For BaZrAl2O6 (P2_1/c), the pressure is to be found at which the density comes to 5.052 g/cm³, with a tolerance of 0.020 g/cm³. The runs are done with rigid-ion Morse in LAMMPS. Runs may be carried out at 0, 2.5, 5 and 10 GPa, and at no other settings.

First, 0 GPa is tried. This gives 4.735 g/cm³. It is known that pressure raises the density. With the current value too low, the search was therefore moved to 5 GPa, which gave 4.894 g/cm³. Linear estimation from the last two runs points to about 10.0 GPa, so 10 GPa is used as the nearest setting. This yields 5.049 g/cm³. Since the tolerance is satisfied, the search stops at this point, after three runs.

A complete list of the runs described above is given in the following table, in order of execution.

```
pressure (GPa)  density (g/cm³)
0                         4.735
5                         4.894
10                        5.049
```